The task is to find which of 10 crystals that contain antimony has a maximum zone-centre phonon frequency without LO shift of 674.3 cm⁻¹, within 7.0 cm⁻¹. We calculate the maximum zone-centre phonon frequency without LO shift for one candidate at a time with WC in SIESTA. We start from the volume per atom of each candidate, which earlier calculations provide. The table shows the values.

| candidate | volume per atom (Å³) |
|---|---|
| AlSb (wurtzite) | 29.64 |
| CaLiSb (P4/nmm) | 24.53 |
| Al2SbAs (R3m) | 26.28 |
| GaInSb2 (R3m) | 32.03 |
| B2SbAs (P-4m2) | 16.07 |
| GaIn3Sb4 (Pmm2) | 33.64 |
| GaSb (wurtzite) | 29.04 |
| GaInSbAs (Pmm2) | 28.94 |
| LiAgSnSb2 (P-4m2) | 27.59 |
| LiHgSnSb2 (P-4m2) | 29.91 |

For crystals that contain antimony, earlier results suggest that the volume per atom and the maximum zone-centre phonon frequency without LO shift move in opposite directions: a larger volume per atom mostly means a lower maximum zone-centre phonon frequency without LO shift. The choice of candidate follows this rule. Our first candidate, GaSb, gives a maximum zone-centre phonon frequency without LO shift of 227.3 cm⁻¹. That is too low, so we move to a crystal with a smaller volume per atom: B2SbAs, at 16.07 Å³. It gives 673.6 cm⁻¹. This is the one we were looking for, found after two runs.